## Finding the pressure that gives SiC (zinc blende) a chosen lattice parameter a

The task is to find the pressure at which the lattice parameter a of SiC (zinc blende) reaches 4.3038 Å, within 0.0030 Å. Calculations with LDA in CP2K 2026.2 answer it. The search is limited to 0, 2.5, 5, 7.5 and 10 GPa. Runs cannot be made at any other setting.

The search starts at 0 GPa. The result is 4.3196 Å. The value so far is too high. It is known that pressure usually shortens the lattice parameters. The next setting is therefore 5 GPa. It gives 4.2893 Å. A straight line through the last two runs reaches the target at about 2.6 GPa. The nearest available setting is 2.5 GPa. It gives 4.3041 Å. The result meets the target of 4.3038 Å within the tolerance. The search stops after three runs.